Target volume per atom of Co2SiGe (P2_1) and the corresponding strain along [001] under uniaxial stress

Calculations with PBEsol in VASP 6.6.1 were used to find the strain along [001] under uniaxial stress at which Co2SiGe (P2_1) attains a volume per atom of 11.344 Å³, within 0.008 Å³. No settings other than -1.2, 0, +1.2 and +2.4 % can be used in the calculations.

A first run was made at 0 % and gave 11.230 Å³.

The result up to this point was too low. This, together with the fact that stretching a crystal usually gives it more volume, led to +2.4 % being calculated next, and 11.343 Å³ was obtained.

This result is within the tolerance, so the search was concluded.